**Finding the pressure that gives W2MoS6O3 (Cmmm) a target lattice parameter b**

The target is a lattice parameter b of 15.799 Å (within 0.008 Å) for W2MoS6O3 (Cmmm). Calculations with MACE-MPA-0 in MACE locate the required pressure. We considered exclusively the values 0, 1, 2 and 3 GPa.

At 0 GPa, the initial calculation yields 15.858 Å. Because pressure usually shortens the lattice parameters, a result that is too high points to 1 GPa as the next setting. This run gives 15.793 Å. Since this matches the target of 15.799 Å within the tolerance, no further runs are needed.